In this example, the question is at which biaxial strain in the (001) plane the volume per atom of Mn2Fe2Co10NiPd (I4/mmm) reaches 10.96 Å³, within 0.02 Å³. To answer it, we run calculations with PBEsol in GPAW. In this tutorial, the only settings we can run are -2, -1, 0, +1 and +2 %.

The first calculation, at 0 %, gives 10.80 Å³.

So far the value is too low. Since stretching a crystal usually gives it more volume, the next setting should lie on the side this points to, so we try +2 %. It gives 10.96 Å³.

This result is close enough to the target of 10.96 Å³, and the search stops here after two runs.